Among 8 crystals of four elements, we look for one with an extinction coefficient at 193 nm of 1.821 within 0.070. mTASK calculations in VASP handle one candidate after the other. The calculations start from structures already relaxed with r2SCAN. Each candidate already has a minimum direct gap from earlier calculations. The table collects these values.

| candidate | structure | minimum direct gap (eV) |
|---|---|---|
| CaMg2BiN | P4/mmm | 0.9 |
| CaMg2PN | P4/mmm | 1.7 |
| SrCaZr2O6 | P4/mmm | 5.0 |
| Ga2TeSeS | Cc | 3.2 |
| CaMg2AsN | P4/mmm | 1.4 |
| SrCaSn2O6 | P4/mmm | 3.2 |
| CaMg2SbN | P4/mmm | 1.2 |
| Sc2In2Sb3F3 | C2 | 0.4 |

Earlier results for crystals of four elements show that those with a larger minimum direct gap mostly have a lower extinction coefficient at 193 nm. This guides the choice among the candidates.

The first candidate is CaMg2BiN, with an extinction coefficient at 193 nm of 2.154. That is too high, so the next candidate has a larger minimum direct gap: CaMg2AsN, at 1.4 eV. It gives 1.856. The result falls within the tolerance of the target, so this crystal is the one sought, found after two runs.